This search looks for the strain along [11-20] under uniaxial stress that gives Zn4SeS3 (P3m1) a volume per atom of 19.921 Å³, within 0.020 Å³. All runs use PBEsol in VASP. Only a fixed set of settings is available for runs, namely -2, -1, 0, +1 and +2 %.

The first result, at +2 %, is 20.160 Å³. Running +1 % next gives 20.084 Å³. The choice of side comes from the fact that stretching a crystal usually gives it more volume, and the value before it was too high. The last two runs, joined by a straight line, point to about -1.1 %. So we take -1 %, the closest available setting, which gives 19.923 Å³. This is close enough to the target of 19.921 Å³, which ends the search after three runs.